**Tuning the lattice parameter c of AlGaSbAs (P3m1) by pressure**

The target is a lattice parameter c of 27.2957 Å for AlGaSbAs (P3m1), with a tolerance of 0.0400 Å. The setting varied is the pressure. Each run uses MACE-MPA-0 in MACE 0.3.16. Calculations could be carried out at 0, 1, 2 and 4 GPa and at no other settings.

We begin at 1 GPa. The result is 27.4978 Å. The result so far is too high. It is known that pressure usually shortens the lattice parameters. The next run therefore uses 4 GPa. It gives 27.1916 Å. The runs at 1 GPa and 4 GPa lie on opposite sides of the target. The next setting, 2 GPa, lies between them. It yields 27.3860 Å. Between 2 GPa and 4 GPa there is no further setting to try. The target of 27.2957 Å falls between their results, yet neither is close enough. Of the two, 2 GPa comes closest with 27.3860 Å. A straight line through both results crosses the target at roughly 2.9 GPa.

All runs are collected in the following table. They appear in the order in which they were carried out.

| pressure (GPa) | c (Å) |
|---|---|
| 1 | 27.4978 |
| 4 | 27.1916 |
| 2 | 27.3860 |